Choosing the strain along [010] under uniaxial stress for a target uniaxial stress in GeSnO4 (Cmmm)

For GeSnO4 (Cmmm), we search for the strain along [010] under uniaxial stress that gives a uniaxial stress of -13.987 GPa, with a tolerance of 1.000 GPa. The calculations use PBEsol in VASP. Runs can only be done at the following settings: -3, -1.5, +1.5 and +3 %.

Our starting point is -1.5 %, with a result of -6.367 GPa. We know that more stretching needs more tensile stress. With the current value too high, that points towards -3 %, and the run there gives -13.502 GPa. With -13.502 GPa at -3 %, we are within tolerance, so the search ends here after two runs.